### Matching a target volume per atom of B2PN (P-4m2) through adjustment of the biaxial strain in the (001) plane

This section seeks the biaxial strain in the (001) plane for which B2PN (P-4m2) attains a volume per atom of 8.42 Å³, allowing a deviation of 0.01 Å³. The volume per atom is calculated with r2SCAN using GPAW 26.7.0. Runs were possible at -1.5, -1, -0.5 and 0 % only, and the discussion below is confined to these settings.

The first calculation, at 0 %, gives 8.61 Å³. At -0.5 %, the calculation gives 8.55 Å³. This setting was selected because the preceding value was too high and because stretching a crystal usually gives it more volume. The straight line defined by the last two results crosses the target at roughly -1.58 %. The run at -1.5 %, the nearest setting, gives 8.42 Å³. With this result, the target of 8.42 Å³ is met within the tolerance, and the search concludes after three runs.